**The maximum zone-centre phonon frequency without LO shift of crystals that contain arsenic: a screening study**

The search covers 11 crystals that contain arsenic, with a target maximum zone-centre phonon frequency without LO shift of 442.51 cm⁻¹ and a tolerance of 5.00 cm⁻¹. The maximum zone-centre phonon frequency without LO shift of one candidate at a time is calculated with PET-MAD-S 1.6 in UPET 0.3.1.

Known values of mean atomic mass for all candidates are given below.

```
candidate   structure  mean atomic mass (u)
In8SbAsP6          Cm                 81.32
Na2SnAs2         Ibam                 62.91
V3Si4As2         C222                 46.11
Hg2AsF          P-6m2                123.78
CdHgAsCl          R3m                105.84
Ga2SbAs           R3m                 84.03
RuAs4          P2_1/c                 80.15
CsSnAs         P6_3mc                108.85
Ga7Sb6As          R3m                 92.40
In7Sb2As4P        R3m                 98.42
Zr5As4       P6_3/mcm                 83.98
```

The choice of candidates follows a trend seen in earlier results for crystals that contain arsenic, where a higher mean atomic mass mostly goes with a lower maximum zone-centre phonon frequency without LO shift.

The search starts with Ga7Sb6As, which gives 255.18 cm⁻¹. With the result too low, the search turns to a lower mean atomic mass. V3Si4As2, with 46.11 u, gives 440.22 cm⁻¹. The result agrees with the target of 442.51 cm⁻¹ within the tolerance. The search ends with this crystal.